We search for the strain along [001] under uniaxial stress at which the volume per atom of Ni8CO (P4/mmm) reaches 10.208 Å³ within 0.008 Å³, using PBEsol calculations in the unnamed code. The available settings are limited to 0, +1, +2 and +3 %.

We start at 0 % and obtain 10.105 Å³.

We know that stretching a crystal usually gives it more volume. As the present value is too low, the search continues with +1 % and obtains 10.155 Å³.

A straight line through the last two runs reaches the target at about +2.1 %. The nearest available setting is +2 %, which gives 10.206 Å³.

The search therefore ends after three runs, since the result falls within the tolerance.